Share of Sn replaced by Ge as a control parameter for the lattice parameter a of SiSn (zinc blende)

At which share of Sn replaced by Ge does the lattice parameter a of SiSn (zinc blende) come to 5.765 Å, within 0.020 Å? This is determined from PBEsol calculations carried out in VASP. Runs can be performed at 0, 25, 50, 75 and 100 % and at no other settings.

Starting at 25 %, the calculation returns 5.883 Å.
This exceeds the target. To establish which way the value changes, a second run is made at 50 %, with the result 5.770 Å.
The target, 5.765 Å, is thus reached within the tolerance after two runs.